**Searching crystals of three elements for a target band gap**

Our goal is a band gap of 5.4 eV, within 0.2 eV, among 10 crystals of three elements. We run HSE06 in VASP on one candidate at a time. Here are the formation energies of the candidates, all from earlier calculations.

| candidate | formation energy (eV/atom) |
|---|---|
| GaCuTe2 (I-42d) | -0.43 |
| Pb2SeS (P-3m1) | -0.58 |
| CaCu2S2 (P-3m1) | -1.11 |
| Al2SbAs (P3m1) | -0.41 |
| AuIrS2 (R-3m) | -0.49 |
| Ga2GeS (I-42d) | -0.35 |
| YGaN2 (R-3m) | -0.89 |
| CdSiO3 (R-3c) | -1.97 |
| ScGaO3 (R3c) | -2.83 |
| LaAlSe3 (R-3c) | -1.51 |

Earlier results for crystals of three elements show that those with a higher formation energy mostly have a smaller band gap. We use this to guide the choice. The first candidate is YGaN2, and its band gap comes out as 2.6 eV. Since the result is too low, the next candidate should have a lower formation energy. We take CdSiO3 (-1.97 eV/atom) and get 4.4 eV. Fitting a straight line to the last two results gives a formation energy of about -2.57 eV/atom. The best match left is ScGaO3 (-2.83 eV/atom), which comes out at 5.7 eV. After three runs, the search ends without a match. Going by the results so far and the rule we used to choose candidates, the crystal we want should have a formation energy between -2.83 eV/atom and -1.97 eV/atom, but none of the untried candidates falls in that range. The closest result was the one for ScGaO3, at 5.7 eV.